Which share of In replaced by Ga brings the density of InSb (zinc blende) to 5.641 g/cm³, within 0.005 g/cm³? Calculations with PET-OMAD-S, done in UPET, settle this. The available settings are 0, 25, 50, 75 and 100 %. No other setting can be run.

The first run, at 25 %, gives 5.670 g/cm³.

The value so far is too high. A second run follows at 50 %, to see which way to go. Result: 5.639 g/cm³.

This is within the tolerance. The search ends.